A search among crystals of three elements for a given minimum direct gap

The goal was to identify which of 10 crystals of three elements has a minimum direct gap of 2.5 eV to within 0.1 eV. For this purpose, the minimum direct gap was calculated with r2SCAN+D3(BJ) in the unnamed code, one candidate after another. Structural relaxation had been carried out separately with PBE before the properties were computed.

The mean atomic mass of each candidate is already known and is listed in the following table.

| candidate | mean atomic mass (u) |
|---|---|
| Ga3InP4 (Cm) | 55.99 |
| MgZn7O8 (Pm) | 38.12 |
| Sn4Se5S3 (Cm) | 80.49 |
| SrCaSi (Pnma) | 51.93 |
| ZnHg2Se3 (C2) | 117.25 |
| SrCaSn (Pnma) | 82.14 |
| ScGaN2 (C2) | 35.67 |
| YScN2 (C2) | 40.47 |
| TiSO5 (Pnma) | 22.85 |
| SrCaGe (Pnma) | 66.78 |

The choice of candidates was guided by earlier results for crystals of three elements, in which a higher mean atomic mass mostly goes together with a smaller minimum direct gap.

We began with ZnHg2Se3, for which the calculation yields 1.3 eV. As the value lies below the target, the search continued with SrCaGe, which has a lower mean atomic mass of 66.78 u and gives 0.8 eV. The result for SrCaGe did not follow the expected trend and moved away from the target, a reminder that the mean atomic mass is not all that matters. The search went on from there. As the value lies below the target, the search continued with TiSO5, which has a lower mean atomic mass of 22.85 u and gives 2.5 eV. With agreement within the tolerance, this crystal is the one sought, found after three runs.